To find a crystal among 10 films with (111) faces with a work function of 5.177 eV (within 0.080 eV), candidates were calculated one after another at the r2SCAN level using the unnamed plane-wave code.

Table entries below give the mean nearest-neighbour distance of each candidate as known from earlier calculations.

| candidate | crystal structure | film | mean nearest-neighbour distance (Å) |
|---|---|---|---|
| NbCd3(111) | Cu3Au type | 7.3 Å | 2.971 |
| La3In(111) | Cu3Au type | 11.7 Å | 3.394 |
| Ag3Au2(111) | – | 12 Å, Au at the surface | 2.867 |
| W(111) | bcc | 5.5 Å | 2.537 |
| Ac3La(111) | Cu3Au type | 15.7 Å | 3.803 |
| LaPd3(111) | Cu3Au type | 4.9 Å | 2.829 |
| Al2Ag3(111) | – | 12 Å, Al at the surface | 2.833 |
| In(111) | bcc | 4.3 Å | 3.267 |
| CoSi2(111) | fluorite | 12.3 Å | 2.281 |
| Fe2Co3Pt15(111) | – | 11 Å, Fe at the surface | 2.686 |

Among films with (111) faces, a larger mean nearest-neighbour distance has mostly gone with a smaller work function in earlier results, and the choice of candidates is guided by this.

A first calculation for NbCd3(111) gives 4.132 eV. The value lies below the target, and the next candidate, CoSi2(111), has a smaller mean nearest-neighbour distance of 2.281 Å. It yields 5.151 eV. As this value agrees with 5.177 eV within the tolerance, this is the crystal sought, and the search ends here.